The aim is to locate the biaxial strain in the (001) plane for which the density of YGe3 (Cmcm) comes to 6.27 g/cm³ within 0.02 g/cm³, using r2SCAN in the unnamed plane-wave code. Runs are only possible at -3, -2, -1 and 0 %, so the answer has to come from one of those settings.

Starting at −2 %, the calculation yields 6.33 g/cm³. Because stretching a crystal usually lowers its density, a result that is too high points toward −1 %. Running that setting gives 6.24 g/cm³. Since −2 % and −1 % are neighbours and their results fall on either side of 6.27 g/cm³, there is no setting left between them to try. Neither is within the tolerance, so the best we can report is −1 % with 6.24 g/cm³, along with a linear estimate of about −1.3 % for where the target would be reached.